At which biaxial strain in the (0001) plane does the density of BaPb3 (R-3m) come to 9.223 g/cm³, within 0.020 g/cm³? I answered this with calculations using PET-OMat-S in UPET. Only -1.6, -0.8, 0, +0.8 and +1.6 % can be used as settings.

Starting at +1.6 %, I obtain 8.862 g/cm³. I found the value to be too low. As stretching a crystal usually lowers its density, the next setting to try was +0.8 %, and it gave 8.956 g/cm³. Drawing a straight line through the two most recent results puts the target at roughly -1.47 %. The nearest setting I can use is -1.6 %. It gives 9.221 g/cm³. This falls within the tolerance, which ends the search after three runs.